Among 10 crystals of space group Cm, a crystal with a volume per atom of 13.3 Å³, within 0.7 Å³, is sought. Candidates are calculated one after another with PBEsol, using VASP 6.6.1.

The mean atomic mass is already known for each candidate and is listed in the following table.

```
candidate       mean atomic mass (u)
Ga5Sb4As                          91
Zn3CdHg2Te6                      123
Ta4Nb2C3                         105
Al3Ga2BSb6                        80
ZnCd3Te4                         114
AlIn3P4                           62
Si3GeO8                           24
RuWMoO8                           46
ZnCd2Hg3Te3Se3                   126
Ni3Sn2Sb2                         94
```

Earlier results for crystals of space group Cm show that those with a higher mean atomic mass mostly have a larger volume per atom. This guides the choice of candidates.

For Ni3Sn2Sb2, the first candidate, the result is 17.8 Å³. Because the result lies above the target, the choice falls on a crystal with a lower mean atomic mass, namely Al3Ga2BSb6 (80 u). The calculated value is 26.9 Å³. The result for Al3Ga2BSb6 departs from the expected trend and lies further from the target. This indicates that the mean atomic mass alone does not govern the outcome. The search proceeds nonetheless. As the value is too high, a candidate with a lower mean atomic mass is selected, namely Si3GeO8, with 24 u. Its result is 9.1 Å³. From the last two results, a straight line gives a mean atomic mass of about 37 u as the estimate for the target. The candidate closest to it among those remaining is RuWMoO8 (46 u), for which the calculation gives 13.2 Å³. With this result inside the tolerance, the search identifies this crystal as the one sought.